## A worked search: the formation energy of crystals that contain aluminium

In this example we had 15 crystals that contain aluminium and wanted to find one with a formation energy of −0.8284 eV/atom, within 0.0700 eV/atom. We calculated the formation energy with LDA in VASP, one candidate at a time. The following table shows the volume per atom for each candidate, taken from earlier calculations.

```
candidate           volume per atom (Å³)
Al2SeS (R3m)                        22.4
LiAl2Pd (Heusler)                   13.5
AlCu6Pt (R-3m)                      11.9
AlInTe3 (P6_3/mmc)                  30.3
TiAlWC (P-6m2)                      13.0
YAlGaN3 (P3m1)                      10.4
ScAlMgO4 (Imma)                     10.4
AlN (zinc blende)                   10.3
AlB2P3 (P3m1)                       13.9
TaAlN (P4/nmm)                      12.7
Al5Pt (I4/mcm)                      16.5
AlGaInN3 (P2_1)                     12.0
MnAlBi2O6 (I4/m)                    10.8
Al2Ga4Sb3P3 (Pmm2)                  23.7
Ti2AlGa (Pmm2)                      15.0
```

We used a trend seen in earlier results for crystals that contain aluminium: those with a larger volume per atom mostly had a higher formation energy. This guided which candidate we picked.

We began with YAlGaN3 and obtained a formation energy of −1.1760 eV/atom.

We were below the target. Following the rule of thumb, we tried TaAlN, whose volume per atom of 12.7 Å³ is larger. The result was −0.8318 eV/atom.

Since this matched the target of −0.8284 eV/atom closely enough, we had found the crystal we wanted.